Among 14 crystals that contain gold, one with a Drude plasma energy of 8.35 eV, within 0.20 eV, is sought. Candidates are calculated one at a time with PBEsol in VASP.

For each candidate, the Fermi velocity is known from earlier calculations:

| candidate | mean Fermi velocity (×10⁵ m/s) |
|---|---|
| ScAu2 (I4/mmm) | 5.8 |
| InAuPtSn (P3m1) | 8.8 |
| Ni2AuPd (I-4m2) | 2.3 |
| Ag3Au (Cu3Au type) | 10.8 |
| InAg2Au (P-3m1) | 10.4 |
| LaAu (Cmcm) | 4.4 |
| AuRu (WC type) | 3.3 |
| InNiAuSn (P3m1) | 7.6 |
| Ag3Au (I4/mmm) | 12.9 |
| Au3Pt (P-6m2) | 9.1 |
| InAgAuSn (P3m1) | 10.6 |
| AuIr (CsCl type) | 3.7 |
| InCuAu (half-Heusler) | 11.0 |
| CdAu (NiAs type) | 11.3 |

For crystals that contain gold, earlier results link a higher Fermi velocity to a higher Drude plasma energy in most cases, which guides the choice of candidate.

First comes Au3Pt, which gives 7.19 eV.

The value is too low, so CdAu is tried next for its higher Fermi velocity of 11.3 ×10⁵ m/s. It gives 7.24 eV.

Too low. Moving to a higher Fermi velocity, the next candidate is Ag3Au (I4/mmm) (12.9 ×10⁵ m/s), which yields 8.41 eV.

This is the crystal that was looked for, and the search ends.